Matching the maximum atomic spin moment to a target across crystals of four elements

Which of 8 crystals of four elements has a maximum atomic spin moment of 0.513 μB, within 0.100 μB? The maximum atomic spin moment is calculated with PBE in CP2K, one candidate at a time. The calculations use structures relaxed previously with PBEsol.

For every candidate, the density of states near the Fermi level is already available from previous calculations and is listed below.

```
candidate  structure  DOS within 0.2 eV of the Fermi level (states/eV per atom)
SrZrFe2O6        R32                                                       0.45
InCo3BiS2       R-3m                                                       0.38
Sr2NbRuO6       C2/m                                                       0.31
LaCrSbO       P4/nmm                                                       0.38
CrInCoCu        P4mm                                                       1.44
Sr2ZrRuO6       Amm2                                                       0.47
MnGa2GeO6      P-6m2                                                       0.10
MnCrAsP         P3m1                                                       0.72
```

Earlier results for crystals of four elements show that those with a higher density of states near the Fermi level mostly have a smaller maximum atomic spin moment. This guides the choice of candidates. Starting with LaCrSbO, the maximum atomic spin moment comes out at 2.967 μB. Above the target. Next is MnCrAsP, whose density of states near the Fermi level is higher at 0.72 states/eV per atom, with a result of 2.481 μB. The value exceeds the target, so the next candidate has a higher density of states near the Fermi level. CrInCoCu, at 1.44 states/eV per atom, gives 0.000 μB. The search for the target of 0.513 μB ends without a result. Based on the results and the guiding rule, the density of states near the Fermi level should be between 0.72 states/eV per atom and 1.44 states/eV per atom. None of the untried candidates has a value there. The best result was 0.000 μB, for CrInCoCu.